Using VASP with PBEsol, several runs were made to find the shear strain between [1-100] and [11-20] at which Al5InAs6 (P3m1) has a minimum direct gap of 0.93 eV, allowing a difference of 0.01 eV. It should be kept in mind that runs are possible only at 0, +1.2, +2.4 and +3.6 %.

Starting at 0 %, the calculated value is 1.03 eV.

Since the first result was too high and it came from the setting at the very end of the range, the search had to move in the only direction left. This led to +2.4 %, which gave 0.93 eV. This result is close enough to the target of 0.93 eV, and the search stops after two runs.